Co5Ir3 (Fmm2): determination of the biaxial strain in the (100) plane required for a specified maximum atomic spin moment

This memo sets out a search for the biaxial strain in the (100) plane giving Co5Ir3 (Fmm2) a maximum atomic spin moment of 1.533 μB within 0.008 μB, using PBEsol calculations in VASP. Calculations can only be run at the following settings: -3.6, -2.4, -1.2 and 0 %.

At 0 % the result is 1.597 μB.

Because the first setting was at the edge of the range and its value was too high, the remaining settings all lie in one direction. -1.2 % follows and returns 1.536 μB.

That is close enough to the target, and the search stops at this point.